Which of these 11 films with (0001) faces has an ionisation energy of 4.2 eV, within 0.1 eV? The ionisation energy is calculated with PBE in VASP, one candidate at a time.

Earlier calculations give the band gap of each candidate, listed below.

```
candidate       crystal structure                     film  band gap (eV)
SrMgCdP2(0001)                  –  15 Å, Mg at the surface          1.103
AlGaO3(0001)                  R-3                    4.5 Å          2.643
MgTiO3(0001)                  R-3                   14.0 Å          2.280
LiTaO3(0001)                  R-3                   14.5 Å          4.418
SrCd2P2(0001)               P-3m1                   14.6 Å          0.700
Te(0001)                   P3_221                    6.0 Å          0.419
HfC(0001)                P6_3/mmc                   11.6 Å          0.356
Lu2O3(0001)                 P-3m1                   17.3 Å          3.917
In2Se3(0001)                 R-3c                    6.3 Å          0.700
Si(0001)                 P6_3/mmc          9.5 Å, H-capped          0.900
La2O3(0001)                 P-3m1                   18.6 Å          3.964
```

Earlier results for films with (0001) faces show that those with a larger band gap mostly have a higher ionisation energy. This helps decide which candidate to try next. A first calculation for SrMgCdP2(0001) gives an ionisation energy of 3.8 eV. Too low. We move to a larger band gap and try MgTiO3(0001) (2.280 eV), which gives 4.3 eV. This is the crystal the search was after, found after two runs.